A survey of crystals that contain molybdenum for a chosen Fermi velocity

The aim is to identify one of 12 crystals that contain molybdenum with a Fermi velocity of 7.329 ×10⁵ m/s, accurate to 0.200 ×10⁵ m/s, and WC calculations in PySCF 2.15.1 are carried out candidate by candidate. The crystal structures used here had previously been relaxed with PBEsol. Listed below is the known mean atomic mass of each candidate crystal.

\begin{tabular}{lrr}
\hline
candidate & structure & mean atomic mass (u) \\
\hline
WMo & Cmmm & 139.9 \\
MoP & NiAs type & 63.5 \\
W3Mo & Cmmm & 161.9 \\
Al2PtMo & P4/mmm & 86.2 \\
MoP & rock salt & 63.5 \\
MoP & zinc blende & 63.5 \\
MoP & WC type & 63.5 \\
MoP & P6\_3/mmc & 63.5 \\
W2Mo & I4/mmm & 154.5 \\
Mo2AsP & P-6m2 & 74.4 \\
TaMo2 & I4/mmm & 124.3 \\
ZrMoN2 & P-6m2 & 53.8 \\
\hline
\end{tabular}

Among crystals that contain molybdenum, earlier results indicate that a higher mean atomic mass mostly goes together with a higher Fermi velocity, which served as a guide in selecting the next candidate. Beginning with Mo2AsP, one obtains a Fermi velocity of 5.989 ×10⁵ m/s. Since the target is undershot, the next candidate is Al2PtMo, whose mean atomic mass is higher at 86.2 u, and it returns 3.605 ×10⁵ m/s. With Al2PtMo the search moves away from the target, which indicates that the mean atomic mass alone does not decide the outcome. Because the last value is too low, W3Mo is chosen next for its higher mean atomic mass of 161.9 u, yielding 7.411 ×10⁵ m/s. This crystal is therefore the one that was sought, and the search ended there.